The task is set for Ni3Ag3Sn2 (Pmm2). At which strain along [001] under uniaxial stress does its transverse strain come to −0.28 %, within 0.06 %? Calculations with MACE-MPA-0 in MACE are used to answer this. Only the settings -1.6, -0.8, +0.8 and +1.6 % are available for runs.

The starting point is +1.6 %. There, −0.54 % is found. The present value is too low. The side to search is set by a known relation: a crystal that is stretched in one direction usually shrinks across it. Accordingly +0.8 % is used. It yields −0.27 %. This is within the tolerance, and the search ends. If the runs are interpolated, −0.28 % is reached at about +0.830 %.